The aim is to find, among 9 crystals of space group I4/mmm, a crystal whose c-axis product of resistivity and mean free path is 37.13 ×10⁻¹⁶ Ω m² to within 0.50 ×10⁻¹⁶ Ω m². Each candidate is calculated in turn with PBE using GPAW 26.7.0.

From earlier calculations, the Fermi velocity of each candidate is already known:

| candidate | mean Fermi velocity (×10⁵ m/s) |
|---|---|
| WMo2 | 6.91 |
| TaAs2 | 8.67 |
| NbPd3 | 4.41 |
| TiAl2W | 4.28 |
| Pt2Si | 10.42 |
| LaC2 | 7.12 |
| TiGa3 | 5.41 |
| Hf2Zn | 3.89 |
| NbGa3 | 3.33 |

Among crystals of space group I4/mmm, earlier results indicate that a higher Fermi velocity usually goes with a smaller c-axis product of resistivity and mean free path. That trend is used to guide the search.

1. Starting with TiAl2W, the calculation gives 8.85 ×10⁻¹⁶ Ω m².
2. Being too low, this calls for a candidate with a Fermi velocity that is lower. NbGa3, at 3.33 ×10⁵ m/s, gives 37.11 ×10⁻¹⁶ Ω m².

This crystal fits the requirement, so no further candidates need to be checked.